Screening of crystals of the Cu3Au type for a prescribed volume per atom

The search covers 13 crystals of the Cu3Au type, with a target volume per atom of 25.6 Å³ and a tolerance of 0.8 Å³. Calculations are made with PBE+D3(BJ) in VASP, one candidate at a time. The candidates are listed with their known mean atomic mass.

| candidate | mean atomic mass (u) |
|---|---|
| TiAl3 | 32 |
| TiRh3 | 89 |
| Ni3Si | 51 |
| Sn3Se | 109 |
| AlNi3 | 51 |
| Sn3O | 93 |
| Tl3Cu | 169 |
| InSb3 | 120 |
| Ca3Lu | 74 |
| ScGa3 | 64 |
| Cu3Au | 97 |
| La3In | 133 |
| In3Se | 106 |

In choosing among the candidates, use is made of the observation that, for crystals of the Cu3Au type, a higher mean atomic mass mostly goes with a larger volume per atom.

First, AlNi3 is calculated. Its volume per atom is 10.9 Å³. Too low. A higher mean atomic mass is chosen next, that of InSb3 (120 u), which yields 26.5 Å³. A straight line through the last two results puts the target at a mean atomic mass of about 116 u. Sn3Se comes nearest among those left (109 u) and gives 25.8 Å³. The search among the crystals ends here, since this one fulfils the condition.